We look for the biaxial strain in the (0001) plane that gives TaW2MoN4 (P-3m1) a volume per atom of 10.251 Å³, to within 0.020 Å³. Each run is a MACE-MPA-0 calculation in MACE. Each run must use one of the listed settings. These are -2.4, -1.6, -0.8 and 0 %.

Run one is at -0.8 %. It yields 10.131 Å³. Here the result is too low. It is known that stretching a crystal usually gives it more volume. Following this, we try 0 %. It yields 10.242 Å³. That is close enough to 10.251 Å³. The search stops after two runs.